Matching a required band gap within a set of crystals that contain magnesium

The aim is to identify, among 12 crystals that contain magnesium, a crystal whose band gap is 2.00 eV to within 0.10 eV. Candidates are calculated one after another with PBE using GPAW 26.7.0. The crystal structures were relaxed beforehand with PBEsol. The mean atomic mass, known for all candidates, is given in the table below.

| candidate | structure | mean atomic mass (u) |
|---|---|---|
| MgInP2C2 | Pmm2 | 37.5 |
| LuMg6Hf | P-6m2 | 62.4 |
| MgScAg2 | Heusler | 71.3 |
| Mg3ZnO4 | Pmm2 | 25.3 |
| MgZn5S6 | P3m1 | 45.3 |
| MgZn2CdSe4 | P3m1 | 72.9 |
| MgNiO2 | R-3m | 28.7 |
| MgHgSe10 | C2/m | 84.6 |
| Mg2In2HgPb | Pm | 114.3 |
| MgBeSe2 | P3m1 | 47.8 |
| MgTiO3 | R32 | 24.0 |
| MgZn2O3 | Imm2 | 33.8 |

In earlier results for crystals that contain magnesium, the band gap was mostly smaller when the mean atomic mass was higher. This tendency is used to select among the candidates. LuMg6Hf is taken first. Its band gap comes out as 0.00 eV. This result is too low. A crystal with a lower mean atomic mass is therefore next. This is Mg3ZnO4, with a mean atomic mass of 25.3 u. It gives 1.93 eV. As the result falls within the tolerance, this crystal is the one the search was for.